This search targets a formation energy of −2.77 eV/atom (within 0.10 eV/atom) among 11 crystals of space group Amm2. I calculate candidates one by one with PBEsol in SIESTA. Each candidate's mean atomic mass is known in advance, as listed in the following table.

| candidate | mean atomic mass (u) |
|---|---|
| Cu4AgAu3Sn4 | 118.98 |
| La2BC3 | 54.11 |
| Ga4SbAs3 | 78.18 |
| Cs3Mn2CrF12 | 43.81 |
| Cu5AgSn2 | 82.88 |
| SrCaLi4Nb4O14 | 31.29 |
| CuAg11Sn4 | 107.81 |
| Mg5Ag3 | 55.64 |
| In3Cu2Sn | 98.38 |
| Fe2Co2NiPt | 80.55 |
| KScZr2O6 | 36.25 |

For crystals of space group Amm2, earlier results indicate that the formation energy is mostly higher where the mean atomic mass is higher. This guides my choice. A first calculation for Cu4AgAu3Sn4 yields −0.04 eV/atom. With the result above the target, I move to Mg5Ag3, whose mean atomic mass of 55.64 u is lower. The calculation gives −0.15 eV/atom. Too high. A crystal with a lower mean atomic mass comes next, namely SrCaLi4Nb4O14 at 31.29 u, which gives −2.91 eV/atom. The last two results, joined by a straight line, place the target at a mean atomic mass of roughly 32.53 u. I take KScZr2O6, whose mean atomic mass of 36.25 u is closest, and obtain −3.28 eV/atom. With KScZr2O6, the value moved away from the target. Evidently the mean atomic mass is not the only factor at play. With the result below the target, I move to Cs3Mn2CrF12, whose mean atomic mass of 43.81 u is higher. The calculation gives −2.82 eV/atom. This crystal matches the target of −2.77 eV/atom within the tolerance, so it is the one I was looking for. The search took five runs.